The task is to find which of 12 films that contain indium has an ionisation energy of 5.388 eV, within 0.070 eV. The ionisation energy is computed with PBE+D3 in CP2K, one candidate at a time. The structures used here were first relaxed with PBE. The tabulated values were then calculated on those fixed structures. For each candidate we already have the band gap from previous calculations, as listed here:

| candidate | crystal structure | film | band gap (eV) |
|---|---|---|---|
| In2S3(10-11) | R-3c | 8.2 Å | 1.397 |
| GaInAsP(010) | Cm | 8.2 Å | 1.310 |
| GaIn4As3P2(100) | Imm2 | 8.5 Å | 0.899 |
| InCuSe2(110) | I-42d | 6.2 Å | 0.862 |
| AlInS3(10-10) | R-3 | 7.3 Å | 1.456 |
| AlGaInN3(11-20) | P3m1 | 9.9 Å | 0.964 |
| GaInBi2(11-20) | P3m1 | 9.4 Å | 0.491 |
| In2PN(11-20) | P3m1 | 7.8 Å | 0.665 |
| ZnAlInO4(11-20) | R3m | 8.2 Å | 1.635 |
| In3Sb2P(11-20) | P3m1 | 9.1 Å | 0.793 |
| GaInS3(010) | Cm | 7.7 Å | 1.873 |
| AlGaInAs3(010) | – | 10 Å, As at the surface | 0.796 |

Earlier results for films that contain indium show that those with a larger band gap mostly have a higher ionisation energy. We use this to guide the choice of the next candidate.

The first candidate is In2S3(10-11), and its ionisation energy comes out at 6.697 eV. Too high. We move to a crystal with a smaller band gap, namely In2PN(11-20) (0.665 eV), which gives 5.359 eV. This crystal falls within the tolerance of the target, so the search ends with it.